The biaxial strain in the (001) plane giving VW3 (Cmmm) a volume per atom of 15.62 Å³ (within 0.02 Å³) is sought. Each run uses PBE in SIESTA. Runs are available only at -1, -0.5, 0, +0.5 and +1 %.

Run 1, at 0 %: 15.53 Å³. Because stretching a crystal usually gives it more volume, a value that is too low calls for a step toward +0.5 %. Run at +0.5 %: 15.62 Å³. That meets the tolerance. No further runs needed.